### Selecting among crystals of space group P2_1/m a crystal with a chosen band gap

In this example we ask which of 12 crystals of space group P2_1/m has a band gap of 0.546 eV, within 0.030 eV. The band gap is calculated for one candidate at a time, using LDA in FLEUR. The geometry of each crystal was fixed in advance by a relaxation with rev-vdW-DF2.

The following table lists the known mean atomic mass of each crystal.

\begin{tabular}{lr}
\hline
candidate & mean atomic mass (u) \\
\hline
CdSnO2 & 65.8 \\
Ge2TeSe & 88.0 \\
Mo2Te3Se & 108.9 \\
SrSnO2 & 59.6 \\
TiSnTeSe3 & 88.5 \\
HfPtSe4 & 114.9 \\
GeSnSe2 & 87.3 \\
SnPbO2 & 89.5 \\
GeSnS2 & 63.9 \\
HfTiTeSe3 & 98.5 \\
Ge2SeS & 64.1 \\
PtSnSe4 & 104.9 \\
\hline
\end{tabular}

Among crystals of space group P2_1/m, a higher mean atomic mass has mostly gone together with a smaller band gap in earlier results. This helps us decide which candidate to try next.

For the first run we choose HfTiTeSe3, and obtain 0.000 eV. This is too low, so we next choose a crystal with a lower mean atomic mass: CdSnO2, whose mean atomic mass is 65.8 u. It gives 0.550 eV. With this result we have found the crystal we were looking for, and no further candidates need to be examined.